For WMoN2 (R3), we search for the share of Mo replaced by Cr that gives a density of states near the Fermi level of 0.667 states/eV per atom within 0.010 states/eV per atom. The calculations use PBEsol in the unnamed code. Calculations are possible at 0, 33.3, 66.7 and 100 % and at no intermediate or further settings.

The first run, at 0 %, gives 0.449 states/eV per atom. A first result below the target at the outermost setting leaves only one direction open. The search therefore turns to 66.7 % and finds 0.620 states/eV per atom. A straight line through the two latest results crosses the target near 85 %. We therefore calculate at 100 %, the nearest setting, and get 0.671 states/eV per atom. This lies within the tolerance of the target, so the search ends.